Among 8 films with (10-10) faces, we look for one whose maximum atomic spin moment equals 0.63 μB, within 0.09 μB, calculating one candidate after another with LDA in FLEUR. A relaxation with PBEsol precedes these calculations and supplies the crystal structures.

Earlier calculations give the density of states near the Fermi level of each candidate, as listed below.

```json
[
  {"candidate": "Zr3Ti(10-10)", "crystal structure": "–", "film": "11 Å, Ti at the surface", "DOS within 0.2 eV of the Fermi level (states/eV per atom)": 1.7},
  {"candidate": "Mn3BiSb2(10-10)", "crystal structure": "–", "film": "10 Å, Bi at the surface", "DOS within 0.2 eV of the Fermi level (states/eV per atom)": 0.9},
  {"candidate": "CrPtSbAs(10-10)", "crystal structure": "–", "film": "7 Å, As at the surface", "DOS within 0.2 eV of the Fermi level (states/eV per atom)": 0.6},
  {"candidate": "CrPtSb2(10-10)", "crystal structure": "–", "film": "7 Å, Sb at the surface", "DOS within 0.2 eV of the Fermi level (states/eV per atom)": 0.5},
  {"candidate": "MnSb(10-10)", "crystal structure": "–", "film": "10 Å, Sb at the surface", "DOS within 0.2 eV of the Fermi level (states/eV per atom)": 1.0},
  {"candidate": "CrPtBiSb(10-10)", "crystal structure": "–", "film": "7 Å, Bi at the surface", "DOS within 0.2 eV of the Fermi level (states/eV per atom)": 0.6},
  {"candidate": "CrPtSbP(10-10)", "crystal structure": "–", "film": "7 Å, P at the surface", "DOS within 0.2 eV of the Fermi level (states/eV per atom)": 0.7},
  {"candidate": "FeNi(10-10)", "crystal structure": "R-3m", "film": "5.7 Å", "DOS within 0.2 eV of the Fermi level (states/eV per atom)": 1.2}
]
```

For films with (10-10) faces, earlier results indicate that the density of states near the Fermi level and the maximum atomic spin moment mostly move in opposite directions. The search therefore picks candidates by their density of states near the Fermi level.

First, we calculate MnSb(10-10) and obtain 2.94 μB.

To bring the result down toward the target, we choose a higher density of states near the Fermi level: Zr3Ti(10-10) with 1.7 states/eV per atom, giving 0.00 μB.

Since the value is too low, the next choice is FeNi(10-10), with a lower density of states near the Fermi level of 1.2 states/eV per atom. The calculation returns 2.74 μB.

The search ends here without a match. The results so far and the search rule place the wanted crystal at density of states near the Fermi level between 1.2 states/eV per atom and 1.7 states/eV per atom, but none of the untried candidates falls in that range. The closest result is that of Zr3Ti(10-10), at 0.00 μB.